**Finding a crystal with a chosen longitudinal speed of sound among crystals that contain nickel**

This search covers 13 crystals that contain nickel. The target is a longitudinal speed of sound of 5.22 km/s, within 0.06 km/s, calculated with EAM in LAMMPS for one candidate at a time. For each candidate, previous calculations provide the volume per atom, as shown below.

\begin{tabular}{lr}
\hline
candidate & volume per atom (Å³) \\
\hline
NiCu2Ag (P4/mmm) & 13.327 \\
Fe3NiPdPt (P3m1) & 12.114 \\
Co10NiAg (P3m1) & 11.682 \\
FeCoNi2 (I-4m2) & 11.141 \\
Fe4Ni3 (R-3m) & 11.341 \\
Fe5Co2Ni3 (P2/m) & 11.362 \\
FeCo2Ni4Cu (Pmm2) & 11.157 \\
AlNi (P4/mmm) & 11.357 \\
Co9Ni2Pt (P4/mmm) & 11.334 \\
FeNi6Pt (Pmm2) & 11.119 \\
CoNiCu (Imm2) & 11.259 \\
NiCu7 (Fm-3m) & 11.767 \\
NiCu2Pt (R3m) & 12.192 \\
\hline
\end{tabular}

Within crystals that contain nickel, earlier data show that crystals with a larger volume per atom mostly have a lower longitudinal speed of sound. This is used to direct the search. Starting with NiCu2Ag, the result is 3.95 km/s. This is too low, so a crystal with a smaller volume per atom is taken next: Fe3NiPdPt, whose volume per atom is 12.114 Å³. It gives 4.87 km/s. By a linear estimate from the last two results, the target corresponds to a volume per atom of about 11.653 Å³. The nearest remaining candidate is Co10NiAg, at 11.682 Å³. It gives 5.25 km/s. This crystal fulfils the requirement. No further candidates are examined.